Ionisation energy across films with (10-10) faces: locating a match

Which of 9 films with (10-10) faces has an ionisation energy of 5.021 eV, within 0.050 eV? Candidates are calculated one by one with PBE in VASP 6.6.1.

Earlier calculations give the band gap of each candidate:

```
candidate          crystal structure              film  band gap (eV)
CdZnS2(10-10)                 P6_3mc             6.9 Å          1.489
LaCuO2(10-10)                   R-3m             6.7 Å          0.196
MgCdSe2(10-10)                P6_3mc             7.5 Å          1.417
TiTl2As2S6(10-10)                P-3            11.4 Å          1.022
AlInCu2O4(10-10)               P-3m1             5.4 Å          0.603
InSb(10-10)                 wurtzite             8.1 Å          0.703
PtTe2(10-10)               CdI2 type             3.5 Å          0.414
ZnHgSe2(10-10)                P6_3mc             7.3 Å          0.707
SiC(10-10)                    P6_3mc  10.7 Å, H-capped          2.566
```

For films with (10-10) faces, a larger band gap has mostly come with a higher ionisation energy in earlier results, and the choice uses this.

To begin, MgCdSe2(10-10) was calculated. It gives 5.804 eV. The last result is above the target, so the search moves to a smaller band gap. LaCuO2(10-10), with 0.196 eV, gives 4.091 eV. Linear estimate from the last two results: a band gap near 0.859 eV. Of the remaining candidates, ZnHgSe2(10-10), at 0.707 eV, comes nearest. Result: 5.425 eV. A straight line through the last two results puts the target at a band gap of about 0.552 eV. Closest among those left is AlInCu2O4(10-10) (0.603 eV), which gives 5.026 eV. With this result, the crystal sought is identified.